Our goal is a density of 5.028 g/cm³, within 0.300 g/cm³, among 10 crystals of two elements. We run PBE+D4 in VASP on one candidate at a time. The following table gives the known mean atomic mass for each candidate.

<table>
<tr><th>candidate</th><th>structure</th><th>mean atomic mass (u)</th></tr>
<tr><td>BAs</td><td>zinc blende</td><td>42.9</td></tr>
<tr><td>Al2O3</td><td>P-6m2</td><td>20.4</td></tr>
<tr><td>BN</td><td>zinc blende</td><td>12.4</td></tr>
<tr><td>TiSi2</td><td>Immm</td><td>34.7</td></tr>
<tr><td>InP</td><td>rock salt</td><td>72.9</td></tr>
<tr><td>SnCl</td><td>wurtzite</td><td>77.1</td></tr>
<tr><td>ZnRe</td><td>WC type</td><td>125.8</td></tr>
<tr><td>BaS</td><td>rock salt</td><td>84.7</td></tr>
<tr><td>WSi2</td><td>P6_222</td><td>80.0</td></tr>
<tr><td>NbTe</td><td>CsCl type</td><td>110.3</td></tr>
</table>

For crystals of two elements, earlier results suggest that the mean atomic mass and the density rise together: a higher mean atomic mass mostly means a higher density. The choice of candidate follows this rule.

First we calculate NbTe and get 9.389 g/cm³. To bring the result down, we choose InP, whose mean atomic mass of 72.9 u is lower. Its result is 5.928 g/cm³. That is too high, so we move to a crystal with a lower mean atomic mass: BAs, at 42.9 u. It gives 5.261 g/cm³. This is the one we were looking for, found after three runs.